### Finding the pressure that gives BaO (rock salt) a chosen mean nearest-neighbour distance

We want to find the pressure at which BaO (rock salt) has a mean nearest-neighbour distance of 2.67 Å, with a tolerance of 0.01 Å. To do this, we run LDA calculations in Quantum ESPRESSO 7.5 at several settings. The available settings are 0, 1.5, 3 and 6 GPa. Any answer therefore has to be one of these values.

The first run, at 0 GPa, gives 2.73 Å.

The result so far is too high. Since pressure usually brings the atoms closer together, the next setting should lie on the side that corrects this, so we ran 3 GPa, which gave 2.70 Å.

The last two runs define a straight line, and it meets the target at about 6.0 GPa. Since 6 GPa is the nearest setting we can use, we run there and find 2.67 Å.

That is close enough to the target of 2.67 Å, and no further runs were needed. In total the search took three runs.